The aim was to find the share of As replaced by P at which the volume per atom of AlGaIn2As4 (Pmm2) reached 24.15 Å³, within 0.10 Å³. Calculations with PBE+D3 in CP2K 2026.2 were used to answer this. The set of settings at which runs could be made was restricted to 0, 25, 50, 75 and 100 %.

A first calculation was made at 0 %. The result was 26.12 Å³. A value that was too high came from the first run, which had used the setting at the end of the range. The search therefore continued with 25 % on the only side left, and this run gave 25.33 Å³. The direction was right but the distance too short, so 75 % was tried next and gave 23.86 Å³. The runs at 25 % and 75 % enclosed the target. A run at 50 %, between them, gave 24.59 Å³. No setting satisfied the tolerance. The results for the neighbouring settings 50 % and 75 % enclosed the target of 24.15 Å³, and the closer one was for 75 %, at 23.86 Å³. A straight line through both results crossed the target at about 65 %.